## Finding the strain along [100] under uniaxial stress at which Ti2Ni2Si3Ge (Pm) attains a chosen mean nearest-neighbour distance

I sought the strain along [100] under uniaxial stress at which the mean nearest-neighbour distance of Ti2Ni2Si3Ge (Pm) reaches 2.390 Å within 0.001 Å, using MACE-MPA-0 calculations in MACE. Calculations can be carried out only at the following settings: -2, -1, 0, +1 and +2 %.

I began at 0 % and obtained 2.396 Å. Given that stretching a crystal usually moves its atoms apart, and that the value so far was too high, the appropriate next setting was −2 %. At this setting I found 2.386 Å.

The last two runs, joined by a straight line, point to about −1.2 %. At −1 %, the closest available setting, I obtained 2.391 Å. This lies within the tolerance around the target of 2.390 Å, so I ended the search after three runs.